Here the question is which of 13 crystals that contain magnesium gives a band gap of 2.05 eV. A deviation of 0.10 eV is allowed. The band gap is calculated candidate by candidate, using SCAN in VASP. The geometries were not relaxed in this step. They had been relaxed with PBEsol before. No calculation is needed for the mean atomic mass. It is known for every candidate, as listed.

```json
[
  {"candidate": "LaMgScO4", "structure": "I4mm", "mean atomic mass (u)": 39},
  {"candidate": "MgZnCd2Te4", "structure": "P222_1", "mean atomic mass (u)": 103},
  {"candidate": "Mg2OsH6", "structure": "Fm-3m", "mean atomic mass (u)": 27},
  {"candidate": "Mg5Zn5AgAu", "structure": "Pm", "mean atomic mass (u)": 63},
  {"candidate": "MgSiN2", "structure": "P3m1", "mean atomic mass (u)": 20},
  {"candidate": "MgAl2Se2S2", "structure": "I4_1md", "mean atomic mass (u)": 43},
  {"candidate": "BaMg2Sb2", "structure": "P-3m1", "mean atomic mass (u)": 86},
  {"candidate": "MgHgTeSe", "structure": "R3m", "mean atomic mass (u)": 108},
  {"candidate": "Mg2HfTiO6", "structure": "P4/mmm", "mean atomic mass (u)": 37},
  {"candidate": "MgZnGe2O6", "structure": "Cm", "mean atomic mass (u)": 33},
  {"candidate": "Mg3ZnO4", "structure": "I4/mmm", "mean atomic mass (u)": 25},
  {"candidate": "Mg5Zn5Ag2", "structure": "Pm", "mean atomic mass (u)": 55},
  {"candidate": "MgCdAsCl", "structure": "P3m1", "mean atomic mass (u)": 62}
]
```

For crystals that contain magnesium, earlier results link two properties. When the mean atomic mass is higher, the band gap is mostly smaller. The search follows this trend.

1. MgZnGe2O6 is calculated first. The result is 0.76 eV.
2. This lies below the target. A lower mean atomic mass should help. MgSiN2 is taken next, with a mean atomic mass of 20 u. The result is 2.01 eV.

This is the crystal we were looking for.